### Search over biaxial strain in the (0001) plane for a chosen volume per atom of ScAgO2 (P6_3/mmc)

For ScAgO2 (P6_3/mmc) we search for the biaxial strain in the (0001) plane that gives a volume per atom of 13.53 Å³ within 0.02 Å³. Each run is a PBEsol calculation in Quantum ESPRESSO. Runs are possible only at -1, -0.5, 0, +0.5 and +1 %.

The first run, at −0.5 %, gives 13.44 Å³. The value so far is too low. Since stretching a crystal usually gives it more volume, the next setting to try is 0 %, which gives 13.54 Å³. That meets the target of 13.53 Å³ within the tolerance, so no further runs are needed.